The task is to find, among 16 crystals of space group C2/m that contain sulfur, one with a density of 5.540 g/cm³ within 0.200 g/cm³. The density is calculated with rVV10 in the unnamed plane-wave code, candidate by candidate. The mean atomic mass of each candidate is already known:

```
candidate   mean atomic mass (u)
HfSn2Se2S4                    78
PtSnS4                        74
SiSBr2                        55
TiSn2Se2S4                    63
PtWSe2S2                     100
GeSnSb4S8                     67
NiPS4                         36
TiPtSe2S2                     78
TaPt2S6                       85
FePS3                         37
Hf2TiSe4S2                    87
TaPtSe2S2                    100
MnPS4                         36
MnPS3                         36
As2S3                         49
VMoS4                         46
```

Among crystals of space group C2/m that contain sulfur, a higher mean atomic mass has mostly gone with a higher density in earlier results, and the choice follows this.

The first candidate is SiSBr2, with a density of 3.439 g/cm³. This is too low, so next is a crystal with a higher mean atomic mass: TaPt2S6, with 85 u. It gives 6.817 g/cm³. A straight line through the last two results puts the target at a mean atomic mass of about 74 u. Of the remaining candidates, PtSnS4 comes nearest (74 u) and gives 5.658 g/cm³. This crystal fits the target within tolerance, so the search stops here.